**Search over biaxial strain in the (001) plane for a chosen band gap of Sb2S3 (Pnma)**

I want the biaxial strain in the (001) plane that brings the band gap of Sb2S3 (Pnma) to 1.35 eV, within 0.02 eV, and I find it through r2SCAN+D4 calculations in the unnamed code. Only the following settings can be used for a run: 0, +1.5, +3 and +4.5 %.

At +4.5 %, the first calculation yields 1.21 eV. Because the first run, at the end of the range, gave a value that was too low, I could only move in one direction. I chose +3 % and obtained 1.35 eV. That is within the tolerance, so the search stops here.